Locating the biaxial strain in the (0001) plane at which WMoN2 (P-3m1) attains a target density

At which biaxial strain in the (0001) plane does the density of WMoN2 (P-3m1) come to 12.794 g/cm³, within 0.040 g/cm³? This question is addressed by PET-OMat-S calculations performed with UPET. The search is restricted to the discrete settings -2, -1, 0, +1 and +2 %.

Starting at 0 %, we obtain 12.621 g/cm³. The present value is too low. Because stretching a crystal usually lowers its density, the appropriate next setting is -2 %, and this yields 12.987 g/cm³.

A straight line through the last two runs reaches the target at approximately -0.9 %. The nearest available setting, -1 %, gives 12.805 g/cm³. As this matches 12.794 g/cm³ within the tolerance, the procedure is complete after three runs.

The runs described above are listed below in the order in which they were carried out.

\begin{tabular}{lr}
\hline
strain (\%) & density (g/cm³) \\
\hline
0 & 12.621 \\
-2 & 12.987 \\
-1 & 12.805 \\
\hline
\end{tabular}